# Adjustment of biaxial strain in the (100) plane to set the mean nearest-neighbour distance of Co3Ni2Si10 (Immm)

The aim was to find the biaxial strain in the (100) plane at which the mean nearest-neighbour distance of Co3Ni2Si10 (Immm) reached 2.2739 Å, within 0.0020 Å. This was answered with PBE calculations in Quantum ESPRESSO. Runs were possible only at the following settings: -3, -2, -1 and 0 %.

At -3 %, the first run gave 2.2582 Å. The next setting, -2 %, was chosen on the side indicated by the fact that stretching a crystal usually moves its atoms apart, as the value so far was too low. It gave 2.2746 Å.

This was within the tolerance, and the search ended after two runs. Interpolating between the runs gave about -2.04 % for exactly 2.2739 Å.